**A search over the share of N replaced by C for a target mean nearest-neighbour distance in TiN (rock salt)**

For TiN (rock salt), the task is to find the share of N replaced by C at which the mean nearest-neighbour distance comes to 2.1049 Å, give or take 0.0020 Å. The runs were done with LDA in CP2K. Since the calculations can only be done at 0, 25, 50, 75 and 100 %, the question really comes down to which of these settings gets closest.

A first run at 25 % gives 2.0955 Å.

Since the result falls short and one run says nothing about the direction, the next step is simply a test at 75 %. That gives 2.1169 Å.

From the last two runs, a linear estimate gives about 47 %. Taking the nearest available setting, 50 %, the result is 2.1037 Å.

This is close enough to the target of 2.1049 Å, and the search ends after three runs.